### Searching crystals that contain cadmium for a chosen maximum zone-centre phonon frequency without LO shift

Among 14 crystals that contain cadmium, which one has a maximum zone-centre phonon frequency without LO shift of 297.48 cm⁻¹ (within 20.00 cm⁻¹)? We compute candidates singly with MACE-MPA-0 in MACE 0.3.16. We start from the volume per atom of the candidates, which earlier calculations provide and the following table shows.

\begin{tabular}{lr}
\hline
candidate & volume per atom (Å³) \\
\hline
Y4CdAgHg2 (R-3m) & 25.58 \\
Zn2CdCuO4 (Pm) & 13.26 \\
Zn2CdSnO4 (P3m1) & 14.84 \\
Mg2Cd6Se5S3 (Cm) & 27.99 \\
Cd2TeSe (P4/mmm) & 26.42 \\
MnCd4Te5 (Imm2) & 36.02 \\
Mn2CdFe4Sn (R-3m) & 13.88 \\
CaCd2SbP (P3m1) & 26.24 \\
Zn2CdHgS4 (P3m1) & 23.33 \\
CdSi2 (R-3m) & 20.60 \\
Cd4SiGeO8 (P2/m) & 11.67 \\
Be2Cd4Se3S3 (P3m1) & 23.80 \\
Mg2Zn3CdO6 (Cm) & 13.00 \\
Cd4As2Se (P-6m2) & 31.08 \\
\hline
\end{tabular}

Earlier results for crystals that contain cadmium show that those with a larger volume per atom mostly have a lower maximum zone-centre phonon frequency without LO shift. We use this to guide the choice.

1. First we compute CaCd2SbP and find a maximum zone-centre phonon frequency without LO shift of 194.29 cm⁻¹.
2. Too low, so we turn to a smaller volume per atom and pick CdSi2 (20.60 Å³). The result is 368.43 cm⁻¹.
3. A straight line through the last two results places the target at a volume per atom of about 22.90 Å³. Among the remaining candidates, Zn2CdHgS4 comes nearest, with 23.33 Å³, and gives 308.34 cm⁻¹.

This meets the target 297.48 cm⁻¹, so this crystal is the one we look for. The search ends after three runs.